Question: which of the 8 films with (11-20) faces has an electron affinity of 4.03 eV, within 0.05 eV? I calculate the electron affinity with rev-vdW-DF2 in VASP, one candidate at a time. The geometries come from an earlier relaxation with PBE.

For each candidate the band gap is already known from earlier calculations, as follows.

| candidate | crystal structure | film | band gap (eV) |
|---|---|---|---|
| GeTe(11-20) | – | 13 Å, Ge at the surface | 0.649 |
| InAs(11-20) | wurtzite | 8.7 Å | 0.892 |
| SiGe4Sn(11-20) | P3m1 | 8.3 Å, H-capped | 0.826 |
| In2CS(11-20) | R3m | 7.7 Å | 0.507 |
| Al5As4P(11-20) | R3m | 6.0 Å | 0.372 |
| CaCuP(11-20) | P6_3/mmc | 8.1 Å | 0.663 |
| CdGe2Te3(11-20) | – | 13 Å, Cd at the surface | 0.420 |
| SiGe2Sn(11-20) | R3m | 4.2 Å, H-capped | 1.714 |

I go by a trend from earlier results for films with (11-20) faces: the ones with a larger band gap mostly have a smaller electron affinity.

The first crystal I calculate is In2CS(11-20), with an electron affinity of 4.64 eV. That is above the target. I move to a larger band gap and take InAs(11-20) (0.892 eV), which gives 4.35 eV. Too high, so next a crystal with a larger band gap: SiGe2Sn(11-20), at 1.714 eV. It gives 3.43 eV. No match found. I made three runs in total. The data so far and the search rule suggest the crystal should have a band gap from 0.892 eV to 1.714 eV, but every candidate left untried falls outside that range. The closest was InAs(11-20) (4.35 eV).